**HfNb2VO8 (Cmmm): choosing the strain along [001] under uniaxial stress to reach a given maximum atomic spin moment**

At what strain along [001] under uniaxial stress does the maximum atomic spin moment of HfNb2VO8 (Cmmm) come to 1.765 μB, within 0.004 μB? Calculations with PBEsol in VASP 6.6.1 provide the answer. I could run the calculations only at the following settings: -0.8, 0, +0.8 and +1.6 %.

A first run at +1.6 % resulted in 1.823 μB. At the extreme setting used first, the result came out too high. This left settings on one side only, and the following run, at +0.8 %, gave 1.795 μB.

According to a linear estimate, the target lies at about −0.06 %. The run at 0 %, as close to this as the settings allow, gave 1.765 μB. This falls within the tolerance, and the search was complete.